Using rev-vdW-DF2 in CP2K 2026.2, I calculated the volume per atom for one candidate at a time, to find which of 14 crystals of space group R-3m reaches 25.9 Å³ within 1.0 Å³.

The table below lists the mean atomic mass of each candidate, which was known beforehand:

| candidate | mean atomic mass (u) |
|---|---|
| GaPbTe | 134.8 |
| Rb4HgP2 | 86.3 |
| TaS2 | 81.7 |
| Pb8Te4SeS3 | 146.4 |
| NbSe2 | 83.6 |
| RbTe2Se6 | 90.5 |
| Ga2Te2Se | 94.7 |
| B2PN | 16.7 |
| V2WMo2C5 | 53.8 |
| NbS2 | 52.3 |
| NbO2 | 41.6 |
| NaInF4 | 35.6 |
| LaZrN2 | 64.5 |
| GaAlN2 | 31.2 |

Earlier results for crystals of space group R-3m show that those with a higher mean atomic mass mostly have a larger volume per atom. I used this to guide the choice of candidates. For NaInF4, the first candidate, the result was 13.2 Å³. To bring the value up, the next crystal needed a higher mean atomic mass. I took TaS2, with 81.7 u, and the result was 19.2 Å³. A linear estimate from the last two results gives a mean atomic mass of about 133.2 u. The closest remaining candidate is GaPbTe, with 134.8 u, which gave 33.5 Å³. From a linear estimate through the last two results, a mean atomic mass of about 106.6 u would be needed. The nearest candidate left was Ga2Te2Se, at 94.7 u, giving 25.8 Å³. The search can stop here, as this crystal matches the target value, 25.9 Å³.